## Finding the strain along [001] under uniaxial stress that gives BaTiO3 (P4mm) a chosen minimum direct gap

My aim was to find the strain along [001] under uniaxial stress for which the minimum direct gap of BaTiO3 (P4mm) comes to 2.42 eV with an accuracy of 0.01 eV. I did this with PBE in VASP. Only -1.2, 0, +1.2 and +2.4 % could be used as settings in my runs.

I began with a run at 0 %, which gave 2.34 eV. Since the result was too low and a single run did not show the direction, I ran a second calculation at -1.2 %, which gave 2.30 eV. A linear estimate from the last two runs put the target at about +2.4 %. I could not use that value exactly, so I ran +2.4 % instead and obtained 2.42 eV. Since this lies within the tolerance, I took it as the final result and stopped.